The target is a shear modulus of 51 GPa for SiC (zinc blende), within 6 GPa. To find the share of Si replaced by Sn that gives it, runs with MACE-MPA-0 in MACE were made. Calculations can only be run at 0, 25, 50, 75 and 100 %.

At 0 %, the first run gives 159 GPa.
A value that is too high, from a first run at an extreme setting, leaves settings on one side only. Next in line was 50 %, which gave 85 GPa.
A straight line through the last two runs reaches the target at about 73 %. The nearest available setting is 75 %, which gives 65 GPa.
According to a straight line through the last two runs, about 92 % should meet the target. The run at 100 %, the closest setting, gives 48 GPa.
The target of 51 GPa is met within the tolerance, and no further runs are needed.